We look for the pressure that brings the mean nearest-neighbour distance of Ga2Cd2O5 (P-3m1) to 2.121 Å (tolerance 0.001 Å), calculating with rev-vdW-DF2 in Quantum ESPRESSO 7.5. The calculations can be run at 0, 2, 4 and 6 GPa and at no other settings.

We start at 0 GPa and obtain 2.129 Å. Pressure usually brings the atoms closer together. With the value so far too high, the search continues at 2 GPa, which yields 2.122 Å. That is close enough to the target of 2.121 Å, and no further runs are needed.